Finding a crystal of chosen electron affinity among films that contain phosphorus

The aim is to find, among 13 films that contain phosphorus, one with an electron affinity of 4.04 eV, to within 0.04 eV. The electron affinity is calculated with PBEsol+D3 in GPAW, one candidate at a time. Each structure had first been relaxed with PBEsol.

The band gap of each candidate, from earlier calculations, is listed below.

| candidate | crystal structure | film | band gap (eV) |
|---|---|---|---|
| BP(110) | zinc blende | 6.4 Å | 0.5 |
| Al2BAs2P(010) | – | 11 Å, P at the surface | 0.6 |
| Al4As3P(10-10) | – | 14 Å, P at the surface | 1.5 |
| Al3Sb2P(100) | Imm2 | 10.5 Å | 0.6 |
| AlGaAsP(010) | Pmc2_1 | 6.8 Å | 1.1 |
| AlGa2In3As3P3(010) | Cm | 18.3 Å | 0.8 |
| Ga5As3P2(010) | Cm | 7.9 Å | 1.0 |
| Ga3AsP2(100) | Imm2 | 5.8 Å | 0.3 |
| In3SbAsP(010) | Cm | 8.7 Å | 1.0 |
| Cd2PI(11-20) | P3m1 | 6.5 Å | 1.5 |
| Al2InAsP2(11-20) | P3m1 | 10.0 Å | 0.9 |
| BPC2(110) | – | 11 Å, B at the surface | 0.4 |
| Ga2InP3(11-20) | P3m1 | 5.9 Å | 0.4 |

Earlier results for films that contain phosphorus show that those with a larger band gap mostly have a smaller electron affinity, which guides the choice. The first candidate is Cd2PI(11-20), with an electron affinity of 3.88 eV. The last result is too low, so a crystal with a smaller band gap comes next: AlGaAsP(010), at 1.1 eV. It gives 4.04 eV. The result is close enough to the target, and the search among crystals stops here.